# Finding the share of P replaced by Sb at which LiZnP (half-Heusler) reaches a set Debye temperature

This search varies the share of P replaced by Sb for LiZnP (half-Heusler). The target Debye temperature is 298.1 K, within 10.0 K. Each run is a calculation with PBEsol in SIESTA 5.4.2. Calculations can be done at 0, 25, 50, 75 and 100 % and at no other setting.

The first run, at 0 %, gives 508.9 K. The value from the first run is too high. That run used an extreme setting, so only one direction is left. We take 25 % next. The result is 427.8 K.

The last two runs define a straight line. It meets the target near 65 %. The closest setting is 75 %, which gives 320.7 K. The direction was right. The next run is at 100 %, further along. Result: 296.9 K. The target 298.1 K is met within the tolerance. The search ends here.

The table lists all runs in the order in which they were made.

```
share replaced (%)  elastic Debye temperature (K)
0                                           508.9
25                                          427.8
75                                          320.7
100                                         296.9
```